Matching the band gap of Al2O3 (R-3c) to a goal through the pressure

At what pressure does the band gap of Al2O3 (R-3c) come to 6.280 eV, within 0.010 eV? Calculations with PBE+D3(BJ) in CP2K answer this. The structures used here come from an earlier relaxation with PBEsol. The available settings are limited to 0, 1.5, 3, 4.5 and 6 GPa.

Starting at 0 GPa, the result is 6.104 eV. The value from the first run, made at one end of the range of settings, is too low. The remaining candidates all lie on one side of it. Taking 3 GPa next, we get 6.249 eV.

We are heading in the right direction, just not far enough yet. At 6 GPa the result is 6.389 eV. The target lies between the results at 3 GPa and 6 GPa, so we try 4.5 GPa, which lies between them. It gives 6.320 eV. No setting reaches the target. The settings 3 GPa and 4.5 GPa are neighbours, and the target of 6.280 eV lies between their results, but neither result is within the tolerance. The closer one is 3 GPa, with 6.249 eV. A straight line between the two results would reach the target at about 3.7 GPa.